# The mean nearest-neighbour distance of W2Te3S (single layer) as a function of biaxial strain in its plane

Calculations with PBEsol, run in VASP, were set up to find the biaxial strain in its plane at which the mean nearest-neighbour distance of W2Te3S (single layer) reached 2.5471 Å, give or take 0.0010 Å. Only a fixed set of settings was available for the simulations: -1.5, 0, +1.5 and +3 %.

The first run, at 0 %, gave 2.5546 Å. With the current value too high, the search drew on a basic fact: stretching a crystal usually moves its atoms apart. Following it, the next run was made at -1.5 % and gave 2.5475 Å. That was close enough to 2.5471 Å, and the search ended after two runs.